### Finding the biaxial strain in the (0001) plane at which TaWN2 (P3m1) reaches a target volume per atom

To answer at which biaxial strain in the (0001) plane the volume per atom of TaWN2 (P3m1) reaches 12.322 Å³ within 0.020 Å³, runs with PET-OMAD-S in UPET are carried out. Only the settings -1.6, -0.8, 0, +0.8 and +1.6 % were available for the runs.

A first run is made at 0 % and gives 12.208 Å³. It is known that stretching a crystal usually gives it more volume. With the present value too low, the next run therefore uses +1.6 %, which yields 12.450 Å³. A straight line through the last two runs reaches the target at about +0.75 %. The nearest available setting is +0.8 %, and it gives 12.329 Å³. With this value inside the tolerance, the search is complete after three runs.